The pressure at which TaVO5 (I4mm) attains a prescribed density

This search seeks the pressure for which the density of TaVO5 (I4mm) equals 4.669 g/cm³ within 0.060 g/cm³. All runs are PBEsol calculations in VASP. Only the settings 0, 5, 10 and 20 GPa are available for calculation.

Starting at 0 GPa, the result is 4.357 g/cm³. The last result was too low. The relevant physical fact is that pressure raises the density. Accordingly, 5 GPa was chosen next. This run gave 4.506 g/cm³.

Drawing a straight line through the last two runs gives about 10.5 GPa. At 10 GPa, the nearest available setting, the result is 4.656 g/cm³. This result matches the target of 4.669 g/cm³ within the tolerance. The search ends here, after three runs.

Every run described above appears in the table below, listed in the order it was made.

| pressure (GPa) | density (g/cm³) |
|---|---|
| 0 | 4.357 |
| 5 | 4.506 |
| 10 | 4.656 |